Looking through crystals of two elements to match a required mean nearest-neighbour distance

The question was which of 10 crystals of two elements would reach a mean nearest-neighbour distance of 3.3407 Å, to within 0.0400 Å. To answer it, the mean nearest-neighbour distance was calculated for one candidate after another with MACE-MPA-0, using MACE.

The following table lists the candidates with their mean atomic mass, which did not need to be calculated.

| candidate | mean atomic mass (u) |
|---|---|
| HfAl3 (Cu3Au type) | 65 |
| In2Ag (P-3m1) | 113 |
| Ni2O3 (R-3c) | 33 |
| CuW (P4/nmm) | 124 |
| LaGa2 (Imma) | 93 |
| InSn (Fd-3m) | 117 |
| BiO2 (P4_2/mnm) | 80 |
| ZrHf (WC type) | 135 |
| SnSb (WC type) | 120 |
| BaS (NiAs type) | 85 |

For crystals of two elements, earlier results had shown that a higher mean atomic mass mostly went with a larger mean nearest-neighbour distance. The next candidate was chosen with this in mind.

The search began with Ni2O3. Its mean nearest-neighbour distance came out as 1.9353 Å. The value was too low. The next candidate therefore had a higher mean atomic mass: SnSb, with 120 u, which gave 3.3680 Å. This identified the crystal that had been sought, so no more candidates were checked.